# On the choice of strain along [11-20] under uniaxial stress that gives HfTeS (P3m1) a desired density

We ask what strain along [11-20] under uniaxial stress brings the density of HfTeS (P3m1) to 7.548 g/cm³, allowing a deviation of 0.009 g/cm³. The answer is sought through calculations with PBE+D3(BJ) in VASP. At our disposal are runs at the settings -2, -1, 0, +1 and +2 % and at no others, and it is within this set that the answer has to be found.

A first calculation at 0 % yields 7.448 g/cm³.

It is known that stretching a crystal usually lowers its density. With the current value too low, this fixes the side on which the search must continue, and the run with -2 % returned 7.544 g/cm³.

The value is within the tolerance, so the search stops at this point.